### Finding the share of Al replaced by In at which Al4Sb3As (P-43m) has the desired density

For Al4Sb3As (P-43m), the share of Al replaced by In is sought at which the density equals 5.72 g/cm³ to within 0.08 g/cm³. The calculations use PBEsol in GPAW 26.7.0. Calculations are possible at 0, 25, 50, 75 and 100 % and at no other settings.

The search begins at 75 %, with a result of 5.39 g/cm³. The value is too low, but a single run does not indicate the direction. A second run at 25 % gives 4.61 g/cm³. By a linear estimate from the last two runs, the target lies near 96 %. The closest available setting, 100 %, gives 5.71 g/cm³. This is within the tolerance, and the search ends here.